# Adjusting pressure to reach a target lattice parameter a in VGeSnC (R3m)

Target for this search: a lattice parameter a of 2.9921 Å for VGeSnC (R3m), within 0.0050 Å, set by choosing the pressure. The runs are done with LDA in SIESTA. At present, the calculations can be carried out at 0, 2, 4 and 8 GPa only.

A first run at 0 GPa comes out at 3.0840 Å. So far the result is too high. It is known that pressure usually shortens the lattice parameters. Following this, the search moves to 4 GPa and obtains 3.0332 Å. A straight line through the last two runs reaches the target at about 7.2 GPa. The nearest available setting is 8 GPa, which gives 2.9931 Å. Here the result falls within the tolerance around the target 2.9921 Å, and the search ends.